Which pressure brings the change in volume per atom of TiSi2GeO8 (P-1) to -5.035 %, within 0.200 %? Calculations with r2SCAN, done in VASP 6.6.1, settle this. The available settings are 4, 8, 12 and 16 GPa. No other setting can be run.

The first run, at 4 GPa, gives -1.434 %.
The first run used a setting at one end of the range. Its value was too high. Only settings on one side remain. The next run uses 12 GPa. It gives -3.975 %.
A linear estimate from the last two runs gives about 15.3 GPa. The run is made at 16 GPa, the nearest setting. Result: -5.122 %.
This matches -5.035 % within the tolerance. The search stops after three runs.

The table gives every run in sequence.

| pressure (GPa) | change in volume (%) |
|---|---|
| 4 | -1.434 |
| 12 | -3.975 |
| 16 | -5.122 |